Finding the pressure that gives CsBr (CsCl type) a set transverse speed of sound

The aim is to find the pressure that gives CsBr (CsCl type) a transverse speed of sound of 1.81 km/s, to within 0.03 km/s. We run calculations with PBEsol in Quantum ESPRESSO 7.5 to find it. Only the following settings are possible for the runs: 0, 2, 4 and 8 GPa.

At 8 GPa, the first run gives 1.98 km/s. The search started at one end of the range, and the result was too high. That leaves only the settings on one side. I chose 4 GPa for the next run. The result was 1.80 km/s. That is close enough to the target of 1.81 km/s. The search stops here. To reach exactly 1.81 km/s, interpolation between the runs suggests a setting of about 4.22 GPa.